Runs with r2SCAN+D3(BJ) in the unnamed code are to find the pressure at which the lattice parameter c of HgH4C3I2N (P-1) is 10.601 Å, within 0.030 Å. Settings other than 0, 2, 4 and 8 GPa cannot be run.

Beginning at 0 GPa: 10.929 Å. Because pressure usually shortens the lattice parameters and the current value is too high, 4 GPa is tried next. It gives 10.523 Å. The results at 0 GPa and 4 GPa straddle the target. 2 GPa lies between and gives 10.667 Å. No setting meets the target. The target of 10.601 Å lies between the results for 2 GPa and 4 GPa, but neither is within tolerance. Closest is 2 GPa, with 10.667 Å. A straight line between the two results reaches the target at about 2.9 GPa.

All runs above are tabulated here in order of execution.

```
pressure (GPa),c (Å)
0,10.929
4,10.523
2,10.667
```